## Which of the crystals of three elements has the wanted effective electron mass

Which of these 12 crystals of three elements reaches an effective electron mass of 0.41 mₑ, to within 0.03 mₑ? Candidates were calculated one by one, LDA in GPAW 26.7.0. Before these calculations, all crystal structures were relaxed with r2SCAN.

Known band gaps from earlier calculations, per candidate:

| candidate | structure | band gap (eV) |
|---|---|---|
| LiInS2 | I-42d | 2.01 |
| TiSiO4 | F-43m | 3.90 |
| Sn2SeS3 | C2 | 1.61 |
| Ga3AsP2 | Cm | 0.97 |
| Zn2CdTe3 | Cmc2_1 | 0.83 |
| HfGeO4 | Cmmm | 1.49 |
| HfSnO4 | P-42_1m | 2.55 |
| HfZnN2 | R-3m | 1.50 |
| Y2CdS4 | spinel | 0.90 |
| Hf3Si5C8 | P-4 | 0.43 |
| Al4AsP3 | Amm2 | 1.27 |
| CsPbF3 | R3c | 3.35 |

Previous results for crystals of three elements say that a larger band gap mostly means a larger effective electron mass, at least within this group. The search relies on that.

First candidate: CsPbF3, with an effective electron mass of 0.94 mₑ.

The result is too high. HfSnO4, whose band gap is 2.55 eV and so smaller, gives 0.40 mₑ.

HfSnO4 meets the target with 0.40 mₑ, after two runs.